## A scan over the strain along [1-100] under uniaxial stress to reach a wanted minimum direct gap for AlBAs2 (R3m)

Using GPAW 26.7.0 with PBE, we search for the strain along [1-100] under uniaxial stress at which AlBAs2 (R3m) has a minimum direct gap of 0.35 eV, to within 0.02 eV. Runs can be done at 0, +1.2, +2.4 and +3.6 %, but not at any setting in between or beyond.

We start at 0 % and get 0.45 eV. The first run used the setting at one end of the range, and its value came out too high. That leaves only settings on one side, so the next run uses +1.2 %. It gives 0.35 eV. That falls close enough to 0.35 eV, and the search is done.